Task: find which of 9 crystals that contain carbon had a density of 7.336 g/cm³, within 0.200 g/cm³. The density was calculated with HISS in the unnamed code, one candidate at a time. The table gives the known mean atomic mass of every candidate.

```
candidate	mean atomic mass (u)
HfSiC2 (P-4m2)	57.6
LuIn3C3 (P6_3/mmc)	79.4
YIn3C3 (P6_3/mmc)	67.1
Hf4C3N (Pm-3m)	95.5
ZrSiC2 (P-4m2)	35.8
ScIn3C3 (P6_3/mmc)	60.8
Ti4C3N (Pm-3m)	30.2
Mg2C3 (C2/m)	16.9
TiSiC2 (P-4m2)	25.0
```

For crystals that contain carbon, earlier results showed mean atomic mass and density rising together: where the mean atomic mass was higher, the density was mostly higher as well. The candidates were chosen accordingly.

Run 1 was on Mg2C3. The density came to 2.617 g/cm³. Too low, so a crystal with a higher mean atomic mass was taken next: HfSiC2 (mean atomic mass 57.6 u). It gave 7.395 g/cm³. The value fell within the tolerance, so the search ended with this crystal.